### Which biaxial strain in the (100) plane brings the strain normal to the plane of Ce2TeS (P4/mmm) to its target value

For Ce2TeS (P4/mmm) we set out to find the biaxial strain in the (100) plane at which its strain normal to the plane reaches -0.70 %, within 0.08 %, by calculation with PBEsol in VASP. Only the settings -1, -0.5, +0.5 and +1 % were available for runs, and no values between them have been computed.

Our starting point was +0.5 %, where the calculation gave -0.38 %. The value obtained so far was too high, and since a crystal that is stretched in a plane usually gets thinner across it, the search moved to +1 %, which gave -0.74 %.

The result matches the target of -0.70 % within the tolerance, and with two runs made the search was finished. An interpolation between the runs puts the setting for exactly -0.70 % at roughly +0.944 %.